Among crystals that contain silicon: finding a crystal with a given mean nearest-neighbour distance

The task was to find a crystal with a mean nearest-neighbour distance of 2.61 Å, within 0.04 Å, among 13 crystals that contain silicon. Calculations used MACE-MPA-0 in MACE 0.3.16, one crystal after another.

For each candidate, the mean atomic mass was known in advance. The table gives it.

```
candidate   structure  mean atomic mass (u)
CoNi4Si10        I4/m                 38.30
SiGe3C4         Pm-3m                 36.75
Si12Sn3C         P3m1                 44.07
Mg2SiO4        spinel                 20.10
ZrHfSiGe           Pm                 92.61
HfSiO4          F-43m                 45.10
Sr2HfSiO6       Fm-3m                 47.78
SrZrRu6Si4     P6/mmm                 74.80
ScGaSiGeO7         P1                 29.76
Pt4SiGe3           R3                128.29
SiCO4          C222_1                 17.35
TiWSi4           C2/m                 57.34
YAlCo3Si        P-6m2                 53.46
```

We relied on a trend seen in crystals that contain silicon. Where the mean atomic mass was higher, the mean nearest-neighbour distance was mostly larger too. The next candidate was picked on that basis.

The search began with Sr2HfSiO6, which gave 2.03 Å. The value fell short, so we moved to a higher mean atomic mass. ZrHfSiGe, at 92.61 u, gave 2.62 Å. That result lay within the tolerance. This was the crystal looked for, found after two runs.